The task is to find the pressure at which Lu3YNi4Sb4 (P-43m) has a mean nearest-neighbour distance of 2.6335 Å, to within 0.0040 Å. The calculations use r2SCAN in the unnamed plane-wave code. Our choice is restricted to 0, 3, 6, 9 and 12 GPa, because these are the only settings at which a run can be done.

The starting run at 6 GPa comes out at 2.6538 Å. At this point the value is too high. Recall that pressure usually brings the atoms closer together. Following this, we move to 12 GPa, which gives 2.6171 Å. A linear estimate from the last two runs puts the target near 9.3 GPa. We run at 9 GPa, the closest available setting, and get 2.6346 Å. This matches the target of 2.6335 Å within the tolerance, so the search stops after three runs.